Matching a wanted mean nearest-neighbour distance within crystals of space group I4/mmm

Target: a mean nearest-neighbour distance of 1.954 Å within 0.020 Å, among 14 crystals of space group I4/mmm. Each candidate is calculated in turn with BEEF-vdW in VASP. The candidates, with their known mean atomic mass:

| candidate | mean atomic mass (u) |
|---|---|
| Sr2SnO4 | 51.14 |
| Ti3Cu4 | 56.83 |
| Bi2SeO2 | 105.79 |
| Ni8W | 72.60 |
| Hf2TiC3 | 73.48 |
| RuMo2 | 97.66 |
| TaSi2 | 79.04 |
| Hf2TaC3 | 95.66 |
| CoPtMo2 | 111.48 |
| TaAl3 | 65.47 |
| CuPt2 | 151.24 |
| Fe2CoPt5 | 143.25 |
| Ca2SiO4 | 24.61 |
| HfNb3N4 | 64.15 |

For crystals of space group I4/mmm, earlier results link a higher mean atomic mass mostly to a larger mean nearest-neighbour distance. The search uses this to choose candidates. First candidate: RuMo2, giving 2.687 Å. Since the value is too high, the search moves to a lower mean atomic mass: Sr2SnO4 (51.14 u), giving 2.176 Å. A straight line through the last two points calls for a mean atomic mass of about 30.93 u. Ca2SiO4, whose mean atomic mass is 24.61 u, comes nearest and gives 1.964 Å. With the result inside the tolerance of the target, this crystal is the one sought. The search took three runs.